## Biaxial strain in the (0001) plane needed for a given density in Re (hcp)

Calculations with EAM, run in LAMMPS, were used to find the biaxial strain in the (0001) plane that brings the density of Re (hcp) to 20.63 g/cm³, allowing a deviation of 0.03 g/cm³. Calculations for this entry are available only at -0.75, 0, +0.75 and +1.5 %.

Starting at 0 %, the calculation gives 21.02 g/cm³. Given that stretching a crystal usually lowers its density, a result that is too high calls for a move toward +0.75 %. The run there gives 20.82 g/cm³. A straight line through the last two runs reaches the target at about +1.46 %. The nearest available setting is +1.5 %, which gives 20.62 g/cm³. The result lies within the allowed deviation from the target, so the search ends after three runs.